Target: band gap of Ba2ZrTiO6 (P4/mmm) equal to 2.18 eV, tolerance 0.01 eV. Variable: biaxial strain in the (001) plane. Method: PBEsol. Program: Quantum ESPRESSO. Structures used in these calculations had been relaxed with PBE. Runs are available only at the following settings: -2, -1, 0, +1 and +2 %.

At -1 %, the calculated value is 2.20 eV.

The value is too high, and the direction of change is not yet known. A second run at 0 % gives 2.18 eV. The tolerance is met. No further runs are made.